Here, 9 crystals that contain oxygen are candidates, and the task is to find one whose minimum direct gap is 0.919 eV, within 0.200 eV. Minimum direct gap is calculated for each in turn with PBE+D3(BJ) in Quantum ESPRESSO.

Values of the formation energy from earlier calculations are collected below for all candidates.

| candidate | formation energy (eV/atom) |
|---|---|
| KBH8O7 (P-1) | −1.2644 |
| MgSnO2 (P4/nmm) | −1.8568 |
| AlPO4 (I-42m) | −2.3062 |
| SiO2 (rutile) | −2.7172 |
| BiClO (P4/nmm) | −1.3886 |
| ZnSn3O4 (I4mm) | −1.2467 |
| AuSO3 (P2_1/m) | −0.3859 |
| La2O3 (P-3m1) | −3.4897 |
| MgZnH4O4 (P2/m) | −1.4740 |

In earlier results for crystals that contain oxygen, crystals with a higher formation energy mostly show a smaller minimum direct gap, and the candidates are chosen accordingly.

For the first candidate, MgZnH4O4, the result is 3.324 eV. ZnSn3O4 follows, as its formation energy of −1.2467 eV/atom is higher and the last result was too high. The result is 1.892 eV. Since the result is too high, AuSO3 is chosen for its higher formation energy (−0.3859 eV/atom). It gives 0.391 eV. The search ends without a match. Based on the results so far and the rule guiding the search, the wanted crystal should have a formation energy between −1.2467 eV/atom and −0.3859 eV/atom, but none of the untried candidates falls in that range. The closest result was that of AuSO3, at 0.391 eV.